This search covers 13 crystals that contain zinc and targets a longitudinal speed of sound of 4.28 km/s within 0.10 km/s. The longitudinal speed of sound is calculated for each candidate in turn, with r2SCAN in GPAW. The mean atomic mass is already known for each candidate and is listed below.

| candidate | structure | mean atomic mass (u) |
|---|---|---|
| TiZn3 | Cu3Au type | 61.0 |
| ZnCd3Te3S | Amm2 | 102.2 |
| LiZnSb | half-Heusler | 64.7 |
| Zn4TeSe3 | P-43m | 78.3 |
| ZnO | zinc blende | 40.7 |
| Zn6Mo | Fm-3m | 69.7 |
| Zn4SeS3 | P-43m | 54.6 |
| YZn | CsCl type | 77.1 |
| LuZn | CsCl type | 120.2 |
| ZnCdTe2 | I-42d | 108.2 |
| ZrZn | CsCl type | 78.3 |
| NbZn3 | Cu3Au type | 72.3 |
| ZnSiAsP | I2_12_12_1 | 49.8 |

Earlier results for crystals that contain zinc show that those with a higher mean atomic mass mostly have a lower longitudinal speed of sound, which guides our choice among them. We start with ZnSiAsP, which gives 6.20 km/s. To bring the value down, the search moves to a higher mean atomic mass and takes ZnCd3Te3S (102.2 u), which gives 3.47 km/s. Since the value falls short, we try Zn4TeSe3, whose mean atomic mass is lower at 78.3 u. It gives 4.29 km/s. The search ends here, since this crystal is the one that matches 4.28 km/s.